### A search for a set formation energy across crystals that contain titanium

The task is to find which of 13 crystals that contain titanium has a formation energy of -2.369 eV/atom, within 0.100 eV/atom. We calculate the formation energy one candidate at a time with PBE in SIESTA.

We already know the volume per atom of each candidate from earlier calculations, listed here.

| candidate | volume per atom (Å³) |
|---|---|
| Ti3Ru2 (I4/mmm) | 15.11 |
| TiTa2NbO8 (Cmmm) | 11.75 |
| Ca2TiRuO6 (P4/mmm) | 11.80 |
| SrTi2PbO6 (Fm-3m) | 12.41 |
| TiTa2NbSi8 (Pmm2) | 15.00 |
| Ti2CrNiO6 (R3) | 10.21 |
| HfTi3Si3Ge (Pm) | 15.98 |
| TiZn3 (Cu3Au type) | 14.68 |
| MgTi (P4/mmm) | 19.47 |
| ZrTiPb2O6 (P4mm) | 14.06 |
| TiInO3 (cubic perovskite) | 12.06 |
| Ti2CoPt (P4/mmm) | 14.54 |
| Ti3IrSi4 (Pm) | 14.64 |

The choice draws on earlier results for crystals that contain titanium: where the volume per atom is larger, the formation energy is mostly higher as well. The first calculation, for TiTa2NbO8, returns a formation energy of -2.823 eV/atom. That is too low, so the next candidate has a larger volume per atom: SrTi2PbO6, at 12.41 Å³. It gives -2.841 eV/atom. The value for SrTi2PbO6 goes the wrong way despite its volume per atom. The rule of thumb has limits, and the search carries on. To raise the value, we pick a crystal with a larger volume per atom, ZrTiPb2O6 at 14.06 Å³. It gives -2.460 eV/atom. This crystal satisfies the target of -2.369 eV/atom within the tolerance, and the search closes after three runs.